**Finding the biaxial strain in the (10-10) plane at which Si3N4 (P6_3/m) has the desired volume per atom**

For Si3N4 (P6_3/m), the biaxial strain in the (10-10) plane is sought at which the volume per atom equals 10.53 Å³ to within 0.01 Å³. The calculations use PET-MAD-S 1.6 in UPET. Calculations are possible at -0.5, 0, +0.5 and +1 % and at no other settings.

Starting at 0 %, the result is 10.39 Å³.

The value obtained is too low. Physically, stretching a crystal usually gives it more volume. The search accordingly proceeds to +1 %, with a result of 10.53 Å³.

This is within the tolerance, and the search ends here.